Tuning the mean nearest-neighbour distance of SrHfO3 (cubic perovskite) by pressure

Target: a mean nearest-neighbour distance of 2.166 Å for SrHfO3 (cubic perovskite), within 0.002 Å. Setting varied: pressure. Method: LDA in SIESTA 5.4.2. Keep in mind that the calculations are available at 0, 3, 6 and 9 GPa and at no other settings.

Run 1 is at 0 GPa and yields 2.198 Å.

The current value is too high, and pressure usually brings the atoms closer together. This points to 6 GPa as the next setting. The run gives 2.176 Å.

A straight line through the last two runs reaches the target at about 8.7 GPa. The nearest available setting is 9 GPa, which gives 2.166 Å.

This is acceptably close to the target of 2.166 Å, so the search is complete.